The question was which of 10 crystals that contain cobalt had a Young's modulus of 247 GPa, within 10 GPa. I calculated the Young's modulus for one candidate at a time with PBE in CP2K. Earlier calculations had given the formation energy for every candidate, listed below.

```
candidate     structure  formation energy (eV/atom)
FeCo2Si         Heusler                       -0.33
Al2CoRu         Heusler                       -0.62
TaCo2Ir          P4/mmm                       -0.37
CoSi              P2_13                       -0.52
Co3IrSi4             R3                       -0.50
CoNiSi     half-Heusler                       -0.02
CoNi3Sn4             R3                        0.12
TiAlCoAg           P4mm                       -0.25
CoPd2Si6         I4/mmm                       -0.24
MnAlCoSi          F-43m                       -0.38
```

I relied on a trend seen in earlier results for crystals that contain cobalt: a higher formation energy mostly came with a lower Young's modulus. I started with Al2CoRu, which gave 281 GPa. Too high, so I moved to a higher formation energy and tried CoSi, whose formation energy is -0.52 eV/atom. The result was 293 GPa. The step to CoSi led away from the target, against expectation, so the formation energy did not tell the whole story. The search continued. Since the value was too high, I went for MnAlCoSi, with a higher formation energy of -0.38 eV/atom. It came out at 298 GPa. The step to MnAlCoSi led away from the target, against expectation, so the formation energy did not tell the whole story. The search continued. Since the value was too high, I went for TiAlCoAg, with a higher formation energy of -0.25 eV/atom. It came out at 131 GPa. The last two points, on a straight line, pointed to a formation energy of about -0.34 eV/atom. Among the remaining crystals, FeCo2Si with -0.33 eV/atom was closest. It gave 251 GPa. The result was within the tolerance, so the search among the crystals ended here after five runs.